This memo records a search for the strain along [001] under uniaxial stress at which W2MoSi5Ge (Cm) has a density of 9.018 g/cm³, within 0.008 g/cm³, using SevenNet-0 in SevenNet. The set of permitted settings is -3, -1.5, 0, +1.5 and +3 %. Runs outside this set are not possible.

A first calculation at +3 % returns 8.861 g/cm³. Status: too low. Because stretching a crystal usually lowers its density, the search moves to 0 %, which yields 8.943 g/cm³. The last two runs, joined by a straight line, give an estimate of about -2.7 %. The next run is at -3 %, the nearest setting available, and gives 9.023 g/cm³. The result meets the target of 9.018 g/cm³ within tolerance. The search ends after three runs.